Goal: an in-plane stress of −1.083 GPa (within 0.100 GPa) for LaPd3Se4 (Pm-3n), reached by changing the biaxial strain in the (110) plane. Calculations were done with PBE in Quantum ESPRESSO. Calculations could be set up at -1.5, -0.75, +0.75 and +1.5 % and at no other settings.

Starting at +0.75 %, we obtained 0.782 GPa. Because more stretching needs more tensile stress and the last result was too high, the next setting followed directly: −0.75 %. Its run gave −0.797 GPa.

The step had been in the right direction but too small. A run further on, at −1.5 %, gave −1.542 GPa. No setting met the target. −1.5 % and −0.75 % are neighbours among the available settings and their results bracket −1.083 GPa, but neither was within the tolerance. The closest was −0.75 %, with −0.797 GPa. A straight line between the two results reaches the target at about −1.04 %.